This experiment determines, with MACE-MPA-0 in MACE 0.3.16, the biaxial strain in the (100) plane at which MnFeNi5Pt (P4/mmm) has a mean nearest-neighbour distance within 0.0020 Å of 2.5417 Å. Calculations can be carried out at the following settings only: -1.5, -1, -0.5 and 0 %.

Starting at 0 %, the calculation yields 2.5532 Å. At this stage the result is too high, and stretching a crystal usually moves its atoms apart. Setting -1 % is therefore run next. It gives 2.5301 Å. On a linear estimate the target lies at about -0.50 %. Of the settings available, -0.5 % is nearest. It gives 2.5428 Å. This meets the target of 2.5417 Å within the tolerance, and the search stops here.